Which of the crystals of two elements has the wanted band gap?

Using G0W0@PBEsol in VASP 6.6.1, we calculate the band gap of 8 crystals of two elements one at a time until one comes to 8.0 eV, within 0.3 eV. All structures used here had first been relaxed with PBEsol. The mean atomic mass of each candidate is already known and is listed below.

```
candidate  structure  mean atomic mass (u)
HfO2          P2_1/c                  70.2
PbS        rock salt                 119.6
Si2Ge          P-3m1                  42.9
PtRu          P4/mmm                 148.1
WO3           P4/nmm                  58.0
SiO2          rutile                  20.0
TiO2            Pnma                  26.6
CaF2        fluorite                  26.0
```

Within crystals of two elements, earlier results show the mean atomic masses and band gaps mostly moving in opposite directions, with a higher mean atomic mass usually meaning a smaller band gap. This is what guides our choice. The first candidate is WO3, and its band gap comes out as 1.2 eV. Since this falls short, the next candidate should have a lower mean atomic mass. We take SiO2, with 20.0 u, and get 8.2 eV. The value agrees with the target within the tolerance, and the search is complete after two runs.